### Determination of the share of Ti replaced by Hf at which Ti2SiGe (Pmmm) attains a specified density

The task is to find the share of Ti replaced by Hf at which Ti2SiGe (Pmmm) has a density of 7.96 g/cm³, to within 0.30 g/cm³. The answer is sought through PET-OMat-S calculations in UPET. The settings open to calculation are restricted to 0, 25, 50, 75 and 100 %.

At 0 %, the starting point, the result is 5.27 g/cm³. The search began at the end of the range. That first value was too low. So the remaining settings all lie on one side. Next comes 25 %, which gives 6.68 g/cm³. The straight line through the two most recent results meets the target at about 48 %. The nearest possible setting is 50 %, and it gives 7.98 g/cm³. This falls within the tolerance of the target, so the search ends.

All runs are summarised in the table below, in chronological order.

| share replaced (%) | density (g/cm³) |
|---|---|
| 0 | 5.27 |
| 25 | 6.68 |
| 50 | 7.98 |